## GaInO3 (Cm): finding the biaxial strain in the (010) plane that gives a target mean nearest-neighbour distance

This section finds the biaxial strain in the (010) plane that gives GaInO3 (Cm) a mean nearest-neighbour distance of 1.931 Å, within 0.001 Å. All runs used PBEsol as implemented in the unnamed code. Only -2.4, -1.6, -0.8 and 0 % are available as settings for the runs.

The run at 0 % gives 1.942 Å.

It is known that stretching a crystal usually moves its atoms apart. The result so far was too high, so the next setting was -1.6 %. This gave 1.932 Å.

The result is close enough to 1.931 Å, so no further runs were needed.